Among 10 crystals that contain oxygen, one with a maximum instantaneous d-shell moment of 3.90 μB ± 0.10 μB is sought. Each candidate is calculated in turn, using PBEsol+DMFT in w2dynamics 1.1.5 on the bands of Quantum ESPRESSO 7.5. All crystal structures come from a prior relaxation with r2SCAN. DMFT describes the paramagnet at 600 K.

Previously calculated maximum lasting d-shell moments of the candidates are as follows.

```json
[
  {"candidate": "IrRuO4 (P-42_1m)", "max. lasting moment of a d shell (μB)": 0.3},
  {"candidate": "Sr2CaRuO6 (I4/m)", "max. lasting moment of a d shell (μB)": 1.4},
  {"candidate": "Mg4Zn3NiO8 (P3m1)", "max. lasting moment of a d shell (μB)": 1.9},
  {"candidate": "LiNbO3 (R-3)", "max. lasting moment of a d shell (μB)": 0.0},
  {"candidate": "Sr3Ca3V4O14 (Cmmm)", "max. lasting moment of a d shell (μB)": 0.6},
  {"candidate": "CaMnO2 (Pmmm)", "max. lasting moment of a d shell (μB)": 4.9},
  {"candidate": "Cu4O3 (I4_1/amd)", "max. lasting moment of a d shell (μB)": 0.8},
  {"candidate": "LaTiAl2O6 (P4/mmm)", "max. lasting moment of a d shell (μB)": 1.0},
  {"candidate": "FeO (rock salt)", "max. lasting moment of a d shell (μB)": 3.8},
  {"candidate": "Li2TaNbO6 (R3)", "max. lasting moment of a d shell (μB)": 0.0}
]
```

Among crystals that contain oxygen, a larger maximum lasting d-shell moment mostly goes with a larger maximum instantaneous d-shell moment, according to earlier results. The search uses this.

1. Candidate 1, CaMnO2: maximum instantaneous d-shell moment 4.88 μB.
2. Above target. FeO, whose maximum lasting d-shell moment is smaller at 3.8 μB, gives 3.87 μB.

With a target of 3.90 μB, this crystal meets the criterion, and no further crystals are needed.